**Tuning the density of MgCN2 (R-3m) by pressure**

The aim of this search is to find the pressure at which the density of MgCN2 (R-3m) reaches 2.61 g/cm³, within 0.02 g/cm³. Each setting is checked by a calculation with LDA in CP2K. Runs are possible only at the following settings: 0, 4, 8, 12 and 16 GPa.

The first run, at 16 GPa, gives 2.84 g/cm³. The value obtained so far is too high. Because pressure raises the density, the search moves to 12 GPa, which gives 2.77 g/cm³. Following a straight line through the previous two runs, the target should lie near 2.9 GPa. The nearest setting that can be used is 4 GPa, and it yields 2.61 g/cm³. This result lies within the tolerance around the target of 2.61 g/cm³, so the search stops here after three runs.

Taken together, the runs described in this section are summarised below in the order in which they were made.

| pressure (GPa) | density (g/cm³) |
|---|---|
| 16 | 2.84 |
| 12 | 2.77 |
| 4 | 2.61 |